Among 12 crystals of space group R-3, the aim is one with a mean nearest-neighbour distance of 1.45 Å, give or take 0.05 Å. The mean nearest-neighbour distance is calculated with PBEsol in VASP 6.6.1 for one candidate after another. The mean atomic mass of every candidate is already known and is listed below.

<table>
<tr><th>candidate</th><th>mean atomic mass (u)</th></tr>
<tr><td>AgSbS2</td><td>73</td></tr>
<tr><td>BiSbO3</td><td>76</td></tr>
<tr><td>CuAsC2O6</td><td>26</td></tr>
<tr><td>La2CdSiO6</td><td>51</td></tr>
<tr><td>ScFeBi2O6</td><td>61</td></tr>
<tr><td>Ta3RuO8</td><td>64</td></tr>
<tr><td>CaLa2BiO6</td><td>62</td></tr>
<tr><td>La3Pd2</td><td>126</td></tr>
<tr><td>CaZnC2O6</td><td>23</td></tr>
<tr><td>Zr3Hf3AlSn</td><td>119</td></tr>
<tr><td>LaCu3S3</td><td>61</td></tr>
<tr><td>Ni3PtAs8</td><td>81</td></tr>
</table>

Previous results offer a hint for crystals of space group R-3: where the mean atomic mass is higher, the mean nearest-neighbour distance is mostly larger too.

1. First up is Zr3Hf3AlSn, with a result of 2.80 Å.
2. Since the value is above the target, CuAsC2O6 follows, its mean atomic mass of 26 u being lower. It returns 1.47 Å.

This is the crystal the search was looking for, found after two runs.